Among 14 single layers, we want one whose electron affinity comes to 4.0 eV, within 0.1 eV. The calculations use LDA in VASP, one candidate at a time. Before these calculations, the crystal structures had been relaxed with a different method, PBE+D3(BJ).

From earlier calculations we already know the band gap of each candidate. Here they are:

```
candidate  band gap (eV)
Sb2Te3              0.72
GaS                 2.41
BiSbN2F2            1.70
Hf3SeS5             0.92
MgAl2H8             4.41
Hf3Se2S4            0.69
CaCdBr4             3.18
GeAsSe              1.81
PbO                 2.59
SiGeP2              1.62
PtSnSe2S2           1.12
ScSbTe3             0.37
HfSnS4              0.17
ZrHfS4              0.97
```

Here is a helpful pattern from earlier results: among single layers, the electron affinity mostly falls as the band gap rises. So we let the band gap guide our choice.

We begin with MgAl2H8, and the result is 3.4 eV.

We are below the target, which points to a smaller band gap. The next candidate is PbO, with a band gap of 2.59 eV, and it gives 2.5 eV.

Here the rule of thumb fails, since PbO gives a value further from the target. The band gap is not all that matters, so we keep searching. We are below the target, which points to a smaller band gap. The next candidate is Hf3Se2S4, with a band gap of 0.69 eV, and it gives 5.3 eV.

A linear estimate based on the last two results points to a band gap of about 1.57 eV. We pick SiGeP2, whose band gap of 1.62 eV is nearest among the remaining crystals, and get 4.2 eV.

With a straight line through the last two results, the target should be at a band gap of about 1.79 eV. Nearest to that among the rest is GeAsSe, at 1.81 eV, which gives 4.1 eV.

That is the crystal we wanted. The search ends here.